## Finding the pressure that gives AlB3PN3 (Pmm2) a chosen density

Using PBE+D3(BJ) in ABINIT 10.8.3, we search for the pressure that gives AlB3PN3 (Pmm2) a density of 2.49 g/cm³, within 0.01 g/cm³. The choice is limited to 0, 1.5, 3 and 4.5 GPa, because runs were possible only at these settings.

We start at 3 GPa, which gives 2.58 g/cm³. Up to this point the value was too high. It is known that pressure raises the density, so the search moved to 0 GPa and obtained 2.39 g/cm³. The last two runs give a linear estimate of about 1.6 GPa. The nearest setting to this is 1.5 GPa, where the result is 2.49 g/cm³. The difference from the target is within the tolerance, and the search was complete after three runs.